Among 9 crystals of space group Fd-3m, we seek one with a density of 8.59 g/cm³ ± 0.10 g/cm³, computing candidates in turn with MEAM using LAMMPS 22 Jul 2025. For guidance, the mean atomic mass of each candidate is listed:

```
candidate  mean atomic mass (u)
CoCu                         61
Co                           59
CoNi                         59
Pd                          106
Fe                           56
MgAl                         26
Ir                          192
Zr2Ag                        97
CoPd                         83
```

Earlier results show that crystals of space group Fd-3m with a higher mean atomic mass mostly have a higher density. The selection follows this trend.

For CoCu, the first candidate, the density is 8.76 g/cm³. This is too high, so a crystal with a lower mean atomic mass follows: Co (59 u), giving 8.52 g/cm³. With this result, the crystal matching 8.59 g/cm³ is found.